### Finding the share of Zn replaced by Mg that gives ZnO (rock salt) a chosen volume per atom

For ZnO (rock salt) we are looking for the share of Zn replaced by Mg that gives a volume per atom of 9.271 Å³, with a tolerance of 0.005 Å³. The calculations use PBEsol+D3(BJ) in SIESTA. The list of possible settings is short: 0, 12.5, 62.5, 75 and 100 %. Nothing outside that list can be run.

A first run at 0 % gives 9.370 Å³. Starting at the edge of the available settings gave a value above what we want. Nothing lies past that edge, so the search can only continue inward, with 12.5 %. That run gives 9.363 Å³. We keep going in the same direction, to 62.5 %, since the last step didn't reach the target. The result is 9.329 Å³.

The direction was right, the step was too small. So we continue to 75 % and get 9.319 Å³. We moved in the right direction but fell short. The next run is further on, at 100 %, and gives 9.270 Å³. This result is close enough to the target of 9.271 Å³, which ends the search. Interpolating between the runs, the value of exactly 9.271 Å³ would sit at about 99.5 %.

Every run mentioned so far appears in the table below, earliest first.

```
share replaced (%)  volume per atom (Å³)
0                                  9.370
12.5                               9.363
62.5                               9.329
75                                 9.319
100                                9.270
```